This search targets a mean nearest-neighbour distance of 2.53 Å (within 0.01 Å) for Cd4SeS3 (P3m1), varying the pressure. All runs use PBE in the unnamed code. Runs can be performed at 0, 2, 4 and 8 GPa, but not at any intermediate setting.

Our first run is at 0 GPa and gives 2.58 Å. So far the value is too high. We know that pressure usually brings the atoms closer together, so the search continues with 4 GPa and obtains 2.53 Å. This lies within the tolerance, which completes the search.